The target is a formation energy of −0.460 eV/atom, with a tolerance of 0.040 eV/atom. We compute candidates from 9 crystals that contain cadmium one after the other, using PBE in VASP 6.6.1. The candidates and their known mean atomic mass are:

| candidate | mean atomic mass (u) |
|---|---|
| ZnGa4CdO8 (F-43m) | 41.76 |
| Mg3Cd3SeS5 (P31m) | 54.12 |
| Rb2Cd2I3Cl3 (P-4m2) | 88.28 |
| Li2CdCl4 (spinel) | 38.30 |
| CdHgSn3Se5 (Cm) | 106.40 |
| CdHgIr2O6 (Amm2) | 79.34 |
| BeCd2Se2S (Imm2) | 70.64 |
| Cd8Te3SeS4 (P3m1) | 93.08 |
| CdSe (wurtzite) | 95.69 |

For crystals that contain cadmium, earlier results link a higher mean atomic mass with a higher formation energy in most cases. The next choice relies on this.

Candidate one is Rb2Cd2I3Cl3, which yields −1.199 eV/atom.

The result lies below the target. We move to a higher mean atomic mass and choose CdHgSn3Se5 (106.40 u), which yields −0.362 eV/atom.

Too high. Next comes CdSe, with a lower mean atomic mass of 95.69 u. We obtain −0.622 eV/atom.

The search ends here without a match. The results so far and the search rule place the wanted mean atomic mass between 95.69 u and 106.40 u, but none of the untried candidates falls in that range. The closest value comes from CdHgSn3Se5, at −0.362 eV/atom.